The aim is to find the strain along [001] under uniaxial stress at which KF (rock salt) has a uniaxial stress of -0.8 GPa, within 0.1 GPa. Method: PBE+D3(BJ) in the unnamed plane-wave code. The search is limited to -2, -1, +1 and +2 %, as runs at other settings are not possible.

The first run, at +2 %, gives 1.2 GPa. -1 % comes next, because more stretching needs more tensile stress and the value so far is too high. It gives -0.7 GPa. This meets the target of -0.8 GPa: -1 % gives -0.7 GPa.